Finding which of the 11 crystals that contain selenium has an effective electron mass of 0.25 mₑ, within 0.03 mₑ, meant calculating the candidates one after the other, which I did with r2SCAN+D3(BJ) in the unnamed code. For each candidate, the minimum direct gap is known from earlier calculations. Here they are:

```
candidate   structure  minimum direct gap (eV)
In4Te2SeS        P3m1                      0.5
Mg6Se5S            R3                      3.5
Ag2SnSeS2      Cmc2_1                      0.5
HfSn2Se2S4       C2/m                      0.9
Ga2TeSe           R3m                      0.9
Zn2SiGeSe6         R3                      0.7
Cd5Te2Se2S        R3m                      0.5
In4Se3S3         P2/m                      0.8
AsSe2              C2                      1.5
GaIn3Se3S          Pm                      1.0
Zn3Te2Se         P3m1                      1.1
```

Earlier results for crystals that contain selenium show that those with a larger minimum direct gap mostly have a larger effective electron mass, and I used this to guide the choice.

To begin with I took In4Te2SeS, which gave 0.11 mₑ. Being too low, the result pointed to a crystal with a larger minimum direct gap. That was In4Se3S3, at 0.8 eV, with a result of 0.27 mₑ. That makes this crystal the one being looked for, and the search stops here.